At what biaxial strain in the (100) plane does the mean nearest-neighbour distance of TaMo3TeS7 (Cm) reach 2.443 Å, within 0.001 Å? Calculations with vdW-DF-cx in SIESTA 5.4.2 are used to answer this. Only the settings -1.5, -1, -0.5 and 0 % may be used for the runs.

The first calculation, at 0 %, yields 2.448 Å. It is known that stretching a crystal usually moves its atoms apart. With the current value too high, the appropriate next setting is therefore −1 %, giving 2.443 Å. This falls within the tolerance of the target, so the search ends.